The task is to find which of 11 crystals of space group P-1 that contain oxygen has a band gap of 1.26 eV, within 0.08 eV. The band gap is calculated for one candidate at a time with r2SCAN+D3(BJ)-ATM in the unnamed code.

From previous calculations, the following values of the volume per atom are known for the candidates.

```
candidate  volume per atom (Å³)
H16C11O2                    8.1
TeH5C9ClO                  12.2
NbAlO4                     11.9
NbAsO4                     13.5
V2O5                       12.8
H5SeC9ClO                  11.4
ZnSn3O4                    17.1
H5C9SClO                   11.1
H10C15O2                    9.4
Ba2LaRuO6                  15.6
H2C6S2I2O                  17.1
```

For crystals of space group P-1 that contain oxygen, previous results indicate that the band gap is mostly smaller when the volume per atom is larger. This is used to order the candidates. First, NbAlO4 was calculated, giving 3.23 eV. As the value is too high, the search moved to a larger volume per atom, choosing ZnSn3O4 (17.1 Å³). The calculation gave 1.20 eV. ZnSn3O4 gives 1.20 eV, which satisfies the target of 1.26 eV. This concludes the search, which required two runs.